Among 10 crystals of space group R-3c, one with a maximum zone-centre phonon frequency without LO shift of 550 cm⁻¹ within 30 cm⁻¹ is sought. PBE calculations in VASP treat one candidate at a time.

Earlier calculations give the mean nearest-neighbour distance of each candidate, listed below.

```
candidate,mean nearest-neighbour distance (Å)
Bi2O3,2.290
Y2O3,2.244
Tl2O3,2.247
Al2O3,1.874
LiNbO3,1.989
Ga2O3,1.955
In2O3,2.158
CdCO3,1.507
WO3,1.917
ZnCO3,1.468
```

Among crystals of space group R-3c, a larger mean nearest-neighbour distance has mostly gone with a lower maximum zone-centre phonon frequency without LO shift in earlier results. The choice of the next candidate relies on this, within crystals of space group R-3c only.

A first calculation for Ga2O3 yields 643 cm⁻¹.

The result exceeds the target. Next is LiNbO3, whose mean nearest-neighbour distance is larger at 1.989 Å, and it gives 849 cm⁻¹.

LiNbO3 does not follow the rule of thumb, and the mean nearest-neighbour distance evidently is not all that matters. The search goes on. The next candidate, Tl2O3, has a larger mean nearest-neighbour distance of 2.247 Å and gives 481 cm⁻¹.

A linear estimate through the last two points gives a mean nearest-neighbour distance of about 2.199 Å, so In2O3, at 2.158 Å, is next. It yields 566 cm⁻¹.

The search stops here, since this crystal meets the target. Total: four runs.